**Finding the strain along [110] under uniaxial stress that sets the transverse strain of TiO2 (I4_1/amd)**

We wish to know the strain along [110] under uniaxial stress at which the transverse strain of TiO2 (I4_1/amd) comes to 0.9 %, give or take 0.1 %. Calculations with PBEsol, carried out in CP2K 2026.2, will settle the question. Runs are available at -2, -1, +1 and +2 % only, so the answer must be sought among these settings.

A first calculation at +2 % yields −0.8 %.
As the current value is too low and a crystal that is stretched in one direction usually shrinks across it, the search moves to −1 %. This gives 0.4 %.
A straight line through the last two runs reaches the target at about −2.2 %. The nearest available setting is −2 %, which gives 0.9 %.
This is within the tolerance, so the search stops here.